Among 13 crystals of space group P3m1, we look for one with a band gap of 0.59 eV, within 0.03 eV. The band gap is calculated with PBE using CP2K, for one candidate after another. These calculations start from structures that had been relaxed with r2SCAN+D3(BJ), not with the method used for the values themselves. Each candidate's mean atomic mass is known in advance. The values are as follows.

```
candidate,mean atomic mass (u)
TiSnS4,49
Hf2TeSe2S,112
TaNbSe2S2,83
TaMoSe2S2,83
TaWSe2S2,98
NbSn2SeS5,63
ZrSn2SeS5,63
WSeS,98
GeSnS4,53
SiSnS4,46
TiSn2SeS5,58
HfSn2SeS5,73
SnPbS4,76
```

Earlier results for crystals of space group P3m1 show that those with a higher mean atomic mass mostly have a smaller band gap, and this guides the choice of candidates.

For the first candidate, SiSnS4, the band gap is 0.90 eV. Too high. NbSn2SeS5, with a higher mean atomic mass of 63 u, comes next. It yields 0.00 eV. Joining the last two results with a straight line points to a mean atomic mass near 52 u. The closest remaining candidate is GeSnS4, at 53 u, which yields 0.62 eV. That is close enough to 0.59 eV, and the search ends with this crystal.